# Finding the right biaxial strain in the (001) plane for the band gap of Si3GeO8 (C2)

Which biaxial strain in the (001) plane puts the band gap of Si3GeO8 (C2) at 6.771 eV, allowing 0.004 eV either way? Runs with HSE06@PBE in GPAW 26.7.0 provide the answer. Before these calculations, the structures had already been relaxed with PBEsol. Runs were possible at a fixed set of values, namely -1.6, -0.8, 0, +0.8 and +1.6 %.

The search begins at 0 %, which gives 6.738 eV. This falls short of the target. With only one run, the right direction is unknown. A second run at +0.8 % gives 6.714 eV. A straight line through the last two runs reaches the target at about -1.10 %. The nearest available setting is -0.8 %, which gives 6.759 eV. A linear estimate from the last two runs puts the target near -1.23 %. We run at -1.6 %, the nearest setting. The result is 6.774 eV. It lies within the tolerance of the target. No further run is needed.